Which of 12 crystals that contain cadmium has a volume per atom of 10.6 Å³, within 1.0 Å³? The volume per atom is calculated with PBE in VASP, one candidate at a time.

Before the search begins, the mean atomic mass is already available for every candidate, as shown below.

```
candidate            mean atomic mass (u)
CdS (zinc blende)                   72.23
MgCd5S6 (P-3m1)                     64.89
Cd3Te2 (P-4m2)                     118.49
CdC4 (Im-3m)                        32.09
CdS3 (P6_3/m)                       52.15
Be3CdO4 (P-62c)                     25.43
CdZnS2 (P-4m2)                      60.48
Hf4Cd (Im-3m)                      165.27
Cd2O (P-3m1)                        80.27
Cd3O (P6_3/mcm)                     88.31
CdRe2 (cubic Laves)                161.61
CdI (zinc blende)                  119.66
```

For crystals that contain cadmium, previous results suggest a simple guide: where the mean atomic mass is higher, the volume per atom is mostly larger as well. The candidates are picked with this in mind.

The first candidate is Cd2O, with a volume per atom of 16.8 Å³.

Because this is too high, we try CdS3, which has a lower mean atomic mass (52.15 u), and obtain 19.5 Å³.

The result for CdS3 moved away from the target, against the rule of thumb, so the mean atomic mass is not all that counts. The search continues. Since the result lies above the target, we turn to a crystal with a lower mean atomic mass. This is Be3CdO4, at 25.43 u, and it gives 10.0 Å³.

This is close enough to 10.6 Å³, so this crystal is the answer to the search.